For In2Ge2O7 (C2/m), runs with PET-OMAD-S in UPET search for the pressure that brings the mean nearest-neighbour distance to 1.7998 Å, within 0.0020 Å. At settings other than 0, 5, 10 and 15 GPa, no runs can be done.

With 0 GPa as the starting point, the value is 1.8233 Å. So far the result is too high. Because pressure usually brings the atoms closer together, the search turns to 10 GPa. The run there gives 1.7987 Å. The target of 1.7998 Å is met within the tolerance, and the search is complete after two runs.